## Density of states near the Fermi level of Tb (hcp) as a function of pressure

Target: a density of states near the Fermi level of 5.987 states/eV per atom (tolerance 0.060 states/eV per atom) for Tb (hcp), adjusted through the pressure. Method: PBEsol, FLEUR. Within this data set, the setting takes the values 0, 2, 4 and 6 GPa only.

At 0 GPa, the first calculation yields 6.416 states/eV per atom. A value that is too high at the very end of the range leaves only the settings on one side to be tried, and the search accordingly moved to 2 GPa, where the result was 5.971 states/eV per atom. This is within the tolerance, and the search ends after two runs. An interpolation between the runs gives about 1.93 GPa as the setting for exactly 5.987 states/eV per atom.